**The minimum direct gap as a criterion for choosing among sheets that contain sulfur**

This section searches 13 sheets that contain sulfur for a minimum direct gap of 2.4 eV, with a tolerance of 0.1 eV. The calculations use rev-vdW-DF2 in VASP and proceed candidate by candidate.

For each candidate, the mean nearest-neighbour distance is already known from previous calculations. The table below shows these values.

```
candidate           form  mean nearest-neighbour distance (Å)
As4Te3S3    single layer                                 2.54
Mo4Te2SeS5      2 layers                                 2.47
SnS2            5 layers                                 2.59
PtSn2Se5S   single layer                                 2.58
W2SeS3          4 layers                                 2.43
W3MoSeS7    single layer                                 2.42
WMoTe2S2        3 layers                                 2.51
InS             2 layers                                 2.54
Sn2Se3S         3 layers                                 2.68
ZrS3            2 layers                                 2.35
Ga4Se3S         2 layers                                 2.43
WS2             4 layers                                 2.42
ZnPS3           2 layers                                 2.15
```

Among sheets that contain sulfur, a larger mean nearest-neighbour distance has in earlier results mostly gone together with a smaller minimum direct gap. The search draws on this tendency.

1. The first candidate is W3MoSeS7. Its minimum direct gap comes out as 1.7 eV.
2. This is too low, so a crystal with a smaller mean nearest-neighbour distance comes next. It is ZnPS3, with a mean nearest-neighbour distance of 2.15 Å, and it gives 2.4 eV.

With this result the target is met within the tolerance. This crystal is the answer, and the search took two runs.